**Biaxial strain in the (100) plane needed for the target in-plane stress of ZrTiO4 (Cmmm)**

We look for the biaxial strain in the (100) plane at which ZrTiO4 (Cmmm) has an in-plane stress of -8.3 GPa, within 0.8 GPa. All runs use PBE in GPAW. Only the settings -1.6, -0.8, +0.8 and +1.6 % are available for runs.

The first run, at -0.8 %, gives -4.1 GPa. It is known that more stretching needs more tensile stress. With the value too high, the next setting is -1.6 %, and it gives -8.6 GPa. The result meets the target of -8.3 GPa within tolerance, and the search is complete. Exactly -8.3 GPa would follow at about -1.547 %, interpolating between the runs.